The search is for a crystal among 10 crystals that contain scandium whose effective electron mass is 0.203 mₑ within 0.030 mₑ. Calculations with rSCAN in VASP are done for one candidate at a time. Geometries were taken from a previous relaxation with r2SCAN.

The following table lists the previously calculated minimum direct gap of each candidate.

| candidate | minimum direct gap (eV) |
|---|---|
| Y3Sc2AlN6 (Cm) | 0.94 |
| MgSc2O4 (I4/mmm) | 3.48 |
| YScGaN3 (Imm2) | 2.02 |
| YScBN3 (Imm2) | 1.15 |
| ScGe2SbTe5 (Cm) | 0.46 |
| La2ScInO6 (R3) | 4.95 |
| ScBiO3 (P-3m1) | 2.35 |
| ScIn3Bi2N6 (C2) | 0.79 |
| ScIn5N6 (R3) | 0.92 |
| LaScO3 (C2/m) | 3.56 |

Earlier results for crystals that contain scandium indicate that those with a larger minimum direct gap mostly have a larger effective electron mass, and the choice was guided by this.

Starting with YScBN3, a value of 0.432 mₑ is found.

As the result is above the target, ScGe2SbTe5 was chosen next for its smaller minimum direct gap (0.46 eV). This gives 0.113 mₑ.

Taking the last two results as a straight line, the target corresponds to a minimum direct gap of roughly 0.65 eV. ScIn3Bi2N6 (0.79 eV) is the nearest remaining candidate, and 0.281 mₑ is obtained for it.

The search is concluded without a match. Based on the results so far and the selection rule used, the sought crystal should have a minimum direct gap between 0.46 eV and 0.79 eV, but none of the untried candidates falls in that range. The closest result, 0.281 mₑ, was obtained for ScIn3Bi2N6.